Which of 10 crystals of space group P3m1 has a mean nearest-neighbour distance of 2.0978 Å, to within 0.0300 Å? To answer this, candidates are calculated one after another with r2SCAN in the unnamed code. As a basis for the selection, the table lists the previously known mean atomic mass of each candidate.

```
candidate        mean atomic mass (u)
GaAgSe2                         83.88
TiTaNb2C4                       57.83
TiAl2Rh                         51.19
GeSn                            95.67
Nb4CS3                          59.98
Ba3Sr2Ta2Nb2O15                 57.29
TaMoCN                          75.73
Ga4AsN3                         49.48
TiSiSn2O8                       36.78
InAu2SnSb                      149.85
```

Since earlier results for crystals of space group P3m1 show a larger mean nearest-neighbour distance mostly where the mean atomic mass is higher, the candidates are chosen with this in view. The search begins with GaAgSe2, which gives 2.5782 Å. This is too high, so a crystal with a lower mean atomic mass is taken next. The choice is Ga4AsN3, with a mean atomic mass of 49.48 u, and it gives 2.0069 Å. The last two results, joined by a straight line, point to a mean atomic mass of about 54.95 u. Calculation for the nearest remaining candidate, Ba3Sr2Ta2Nb2O15 with 57.29 u, returns 2.0785 Å. It is thus the crystal that was sought, and the search ends here.